Crystals that contain chlorine: finding a match for a target effective hole mass

The question is which of 11 crystals that contain chlorine reaches an effective hole mass of 1.11 mₑ, give or take 0.09 mₑ. Each candidate gets its own r2SCAN+D3(BJ) calculation in the unnamed code. Here is the band gap of each candidate, from earlier calculations:

```
candidate,structure,band gap (eV)
BeCl2,Ibam,7.06
SnH20Se2C8Cl4,P2_1/c,3.06
CaCl2O4,Ccce,2.91
AlCl3,C2/m,5.84
MgCl2,CdI2 type,6.42
BiTeCl,P6_3mc,1.53
GaTeCl,Pnnm,2.57
H2C9S2N2Cl2,P-1,1.29
KNa2Cl3,Immm,5.81
Cu2WP2Cl2,Fmm2,0.35
Hg3BiSbS2Cl8,Cm,3.13
```

Here's a helpful pattern: among crystals that contain chlorine, the band gap and the effective hole mass tend to rise together. A larger band gap mostly means a larger effective hole mass.

Starting with BeCl2, the result is 2.91 mₑ. The value being too high, the search turns to SnH20Se2C8Cl4, which has a smaller band gap (3.06 eV). Its calculated value is 2.97 mₑ. So SnH20Se2C8Cl4 took us further from the target, even though band gap said otherwise. Band gap is only a rough guide, and the search continues. Since the result is above the target, we pick Cu2WP2Cl2 with its smaller band gap of 0.35 eV. That gives 0.80 mₑ. The linear estimate from the last two results says band gap should be about 0.74 eV. We take H2C9S2N2Cl2, with 1.29 eV, the closest left, and get 1.11 mₑ. That matches the target of 1.11 mₑ within the tolerance, so this crystal is the one we wanted.